The target is a defect formation energy of 6.5 eV, within 0.2 eV, among 12 oxygen vacancies. We evaluate the candidates singly with PBEsol in VASP. From earlier calculations, the maximum shift of a host atom of each candidate is known:

```
candidate   crystal structure                                                                                         defect  max. shift of a host atom (Å)
SiGe2SnO8                  P2                                                      O vacancy (site 4 of 4), cell of 23 atoms                           0.31
Mg4ZnO5                  C2/m                                                     O vacancy (next to 6 Mg), cell of 29 atoms                           0.02
Ag3O4                  P2_1/c                                                      O vacancy (site 1 of 2), cell of 27 atoms                           0.31
ZrHfO4                     Pc                                                      O vacancy (site 1 of 4), cell of 23 atoms                           0.08
Y2ScAlO6                P-6m2                                                     O vacancy (next to 3 Sc), cell of 29 atoms                           0.03
Ta2O5                    C2/c                                                      O vacancy (site 2 of 3), cell of 27 atoms                           0.14
BaSrZrTiO6              F-43m                                                                    O vacancy, cell of 29 atoms                           0.11
Zn3CdSn2O8               Imm2                                      O vacancy (next to 1 Cd, 1 Sn and 2 Zn), cell of 27 atoms                           0.38
Ba2ZnWO6                Fm-3m                                                                    O vacancy, cell of 29 atoms                           0.67
Mg2ZnO3                I4/mmm  O vacancy (next to 5 Mg and 1 Zn), +0.75% biaxial strain in the (001) plane, cell of 29 atoms                           0.43
CsP2H5O8                  P-1                                                      O vacancy (site 8 of 8), cell of 31 atoms                           0.81
MgZn3O4                  Amm2                                            O vacancy (next to 2 Mg and 2 Zn), cell of 31 atoms                           0.21
```

Among oxygen vacancies, a larger maximum shift of a host atom mostly goes with a lower defect formation energy, according to earlier results. The search uses this to pick the next candidate.

The first candidate is the O vacancy in Ag3O4, and its defect formation energy comes out as 0.9 eV.

Since the value lies below the target, we choose a smaller maximum shift of a host atom and calculate the O vacancy in Mg4ZnO5 (0.02 Å), which gives 6.8 eV.

A linear estimate from the last two results suggests a maximum shift of a host atom of about 0.03 Å. Among those left, the O vacancy in Y2ScAlO6 is closest with 0.03 Å. Its result is 6.3 eV.

This crystal is the one the search looks for, so it ends here.